The goal is a minimum direct gap of 2.602 eV for ZrTiPb2O6 (I4mm), with a tolerance of 0.010 eV, and the setting we vary is the strain along [100] under uniaxial stress. Each run is a PBE calculation in Quantum ESPRESSO. The set of possible runs is limited to -1, 0, +1 and +2 %.

The first run, at 0 %, gives 2.851 eV. The result is too high. To find out which direction helps, we make a second run at -1 %, which comes out at 2.878 eV. That step went the wrong way, so we go to the other side, to +2 %. It gives 2.603 eV. This is close enough to the target of 2.602 eV, and we can stop.

The runs from the steps above are collected in the table below, in order.

| strain (%) | minimum direct gap (eV) |
|---|---|
| 0 | 2.851 |
| -1 | 2.878 |
| 2 | 2.603 |